The task: find the biaxial strain in the (001) plane that gives Si2GeSnO8 (Imm2) a band gap of 2.320 eV, within 0.020 eV. We calculate with PBEsol in GPAW with local orbitals. We can run the calculation only at -2, -1, 0, +1 and +2 %.

Run one uses −1 % and yields 2.451 eV.
This is above the target. We do not yet know the direction, so a second run at +1 % follows. It yields 2.269 eV.
We draw a straight line through the last two results. It hits the target near +0.4 %. We run at 0 %, the closest setting, and get 2.356 eV.
The search ends without a match. Results for 0 % and +1 % bracket the target of 2.320 eV, but both miss the tolerance. We report 0 % as the closest, at 2.356 eV. Linear interpolation puts the target near +0.4 %.